Runs with Tersoff in LAMMPS 22 Jul 2025 were used to locate the biaxial strain in the (10-10) plane at which the maximum zone-centre phonon frequency without LO shift of SiGe (P-6m2) equals 521.9 cm⁻¹ to within 2.0 cm⁻¹. We can run the calculations at -1.5, -0.75, 0, +0.75 and +1.5 % and at no other setting.

Starting at 0 %, the result is 502.8 cm⁻¹.
This falls short of the target. A second run at +0.75 % is needed to see which way to move, and it gives 492.9 cm⁻¹.
A straight line through the last two runs reaches the target at about -1.45 %. The nearest available setting is -1.5 %, which gives 522.5 cm⁻¹.
That is within the tolerance, so the search stops here.